Calculations with VASP at the PBEsol level were used to find the biaxial strain in the (010) plane for which the volume per atom of Ti3Al5 (Pmmm) lies within 0.030 Å³ of 16.031 Å³. Only a fixed set of settings could be run, namely 0, +1, +2 and +3 %.

A first run at 0 % resulted in 15.645 Å³.
The last result was too low, and because stretching a crystal usually gives it more volume, the following run used +2 %. It returned 16.030 Å³.
This falls within the tolerance, and the search was complete.